For TiFe (CsCl type), we vary the biaxial strain in the (001) plane until the density matches 6.41 g/cm³ to within 0.02 g/cm³, calculated with PBE in CP2K. No setting other than 0, +1.2, +2.4 and +3.6 % can be sampled.

We start at 0 % and obtain 6.66 g/cm³.
+2.4 % is chosen next because the value is too high and stretching a crystal usually lowers its density. This run gives 6.41 g/cm³.
The search is complete after two runs, since this value matches the target within the tolerance.